## Finding the strain along [001] under uniaxial stress that gives GaIn3Te2Se2 (F222) a desired transverse strain

We ask at which strain along [001] under uniaxial stress the transverse strain of GaIn3Te2Se2 (F222) reaches 0.39 %, within 0.04 %, and answer this with r2SCAN calculations in VASP 6.6.1. Runs are available at -2, -1, +1 and +2 % and at no other settings.

A first run at +2 % returns -0.38 %. The value so far is too low. Since a crystal that is stretched in one direction usually shrinks across it, the next run moved to -1 %, which gave 0.21 %. The linear estimate based on the last two runs is about -1.9 %. Running at -2 %, the nearest setting on offer, gives 0.42 %. This meets the target: at -2 %, the result is 0.42 %, after three runs in total.